Exercise: at which pressure does the minimum direct gap of ZnSiN2 (R3m) reach 1.390 eV, within 0.020 eV? We answer this with calculations using r2SCAN in VASP 6.6.1. A calculation is possible at 0, 5, 10 and 15 GPa, but at no other setting.

We start at 0 GPa. The result is 1.139 eV. Since the first run sits at the end of the range and gives a value that is too low, only one direction is open. We try 10 GPa. This gives 1.379 eV. The target of 1.390 eV is reached within the tolerance. The search ends after two runs.